The aim is to locate the share of Cl replaced by F for which the mean nearest-neighbour distance of SbI3Cl8 (P-1) comes to 2.247 Å within 0.020 Å, using PBE+D3(BJ) in the unnamed plane-wave code. The choice is restricted to 0, 37.5, 87.5 and 100 %, since those are the only settings at which runs can be made.

A first calculation at 100 % comes out at 2.011 Å. The first run used the setting at the very end of the range, and its result was too low, so the search continued with the settings on the only side left, beginning with 87.5 %. It gave 2.051 Å. From a straight line through the last two runs, the target should be met at around 26 %. The closest setting is 37.5 %, and it gives 2.249 Å. That meets the target within the tolerance, so we can stop here.